Among 8 crystals of two elements, we look for one with a minimum direct gap of 2.935 eV within 0.090 eV. PBE+D3 calculations in CP2K 2026.2 handle one candidate after the other. A prior relaxation with PBEsol provides the crystal structures for these calculations. Each candidate comes with a known mean atomic mass, listed below.

```
candidate    structure  mean atomic mass (u)
SiC             P6_3mc                    20
GeC               R-3m                    42
GeO2            P3_221                    35
Cu2S             Pn-3m                    53
Li2S             Pn-3m                    15
Ga2O3             R-3c                    37
InP        zinc blende                    73
SiO2            I4/mmm                    20
```

In earlier results, crystals of two elements whose mean atomic mass is higher mostly show a minimum direct gap that is smaller. The choice of candidates relies on this. First, we calculate InP and obtain 0.650 eV. Since the value is too low, we move to a lower mean atomic mass and calculate Cu2S (53 u), which yields 1.325 eV. That is too low, so the next candidate has a lower mean atomic mass: GeO2, at 35 u. It gives 3.290 eV. A linear estimate through the last two results gives a mean atomic mass of about 38 u for the target. Ga2O3, at 37 u, comes closest among those left and yields 2.938 eV. That matches the target of 2.935 eV within the tolerance, and the search ends after four runs.